# Finding the pressure that gives LaAgO2 (R-3m) a chosen density

For LaAgO2 (R-3m), I searched for the pressure that gives a density of 6.65 g/cm³ within 0.03 g/cm³, using calculations with PBEsol in VASP 6.6.1. Only 0, 2.5, 5 and 10 GPa could be used as settings in my runs.

At 0 GPa, where I began, the value came out as 6.12 g/cm³. The value so far was too low. Since pressure raises the density, I moved to 2.5 GPa, which gave 6.27 g/cm³. A straight line through the last two runs reaches the target at about 8.8 GPa. The nearest setting I could use was 10 GPa, and it gave 6.65 g/cm³. Because this result is within the tolerance of the target, I did not need any further runs.

I have collected every run in the following table, keeping the order in which they were done.

```
pressure (GPa)  density (g/cm³)
0                          6.12
2.5                        6.27
10                         6.65
```